At which biaxial strain in the (0001) plane does the strain normal to the plane of V2Te3 (R-3) reach 1.2 %, within 0.2 %? We answered this with calculations using PET-OMat-S in UPET. Calculations are available only at -2, -1, +1 and +2 %, so the answer is limited to these settings.

A first calculation at +1 % yields -1.1 %. So far the result is too low. Because a crystal that is stretched in a plane usually gets thinner across it, the search continued with -2 % and obtained 2.3 %. A linear estimate from the last two runs points to about -1.0 %. We used -1 %, as near to this as possible, and found 1.2 %. The target, 1.2 %, is thus reached within the tolerance after three runs, and the search ends.